**Search among films that contain manganese for a target maximum atomic spin moment**

This memo sets out a search among 9 films that contain manganese for a maximum atomic spin moment of 4.09 μB within 0.03 μB, calculating one candidate at a time with WC in SIESTA. All structures were first relaxed at the PBE level.

The density of states near the Fermi level of each candidate is known from earlier calculations and is listed below.

| candidate | crystal structure | film | DOS within 0.2 eV of the Fermi level (states/eV per atom) |
|---|---|---|---|
| VMnO4(100) | Pmn2_1 | 7.2 Å | 0.194 |
| MnNi2Sn(110) | Heusler | 8.6 Å | 0.644 |
| MnFe2CoNi2(001) | P2/m | 12.2 Å | 0.662 |
| Mn2Fe3B5(010) | – | 7 Å, Mn at the surface | 0.710 |
| MnGeSn(100) | P4/nmm | 4.3 Å | 0.610 |
| MnCoP(010) | Pnma | 6.9 Å | 0.672 |
| Mn2BiSb(11-20) | P-6m2 | 8.4 Å | 0.576 |
| MnAlNiPd(110) | P4mm | 8.3 Å | 0.453 |
| MnNiTe2(10-10) | P-3m1 | 10.5 Å | 0.555 |

Past results for films that contain manganese suggest that a higher density of states near the Fermi level mostly means a smaller maximum atomic spin moment, and this is used to guide the search.

We began with MnFe2CoNi2(001), which gives 3.25 μB. The value falls short of the target. We therefore moved to MnAlNiPd(110), whose density of states near the Fermi level is lower at 0.453 states/eV per atom, and obtained 4.22 μB. The value exceeds the target. We therefore moved to MnNiTe2(10-10), whose density of states near the Fermi level is higher at 0.555 states/eV per atom, and obtained 4.09 μB. That matches the target of 4.09 μB, so this is the crystal being looked for.